We looked for the volume per atom at which the pressure of GaN (zinc blende) comes to 3.5 GPa, allowing a tolerance of 0.7 GPa. Each run used PBE+D4 in VASP 6.6.1. Bear in mind that we can only look at 11.215, 11.402, 11.405 and 12.131 Å³, since those are the settings for which runs can be done here.

The first run, at 12.131 Å³, gives -9.9 GPa. The value so far is too low. Since a smaller volume means a higher pressure, the next setting to try is 11.405 Å³, which gives -0.1 GPa. From the last two runs, a linear estimate places the target at about 11.138 Å³. At 11.215 Å³, the closest available setting, the result is 3.2 GPa. That meets the target within the tolerance, which ends the search after three runs.